We look for the thickness of a film with (11-20) faces at which MgZnO2 (R-3m) has an electron affinity of 3.995 eV. A deviation of up to 0.006 eV is accepted. Each run is a PBE calculation with CP2K 2026.2. Only the settings 4.6, 6.1, 7.6 and 9.1 Å are available for runs.

The search begins at 9.1 Å, with a result of 3.916 eV.

The opening run used one end of the settings. Its value is below what we want. Only the settings on one side can help now. With 7.6 Å, the result is 3.997 eV. That is close enough to 3.995 eV. We stop after two runs.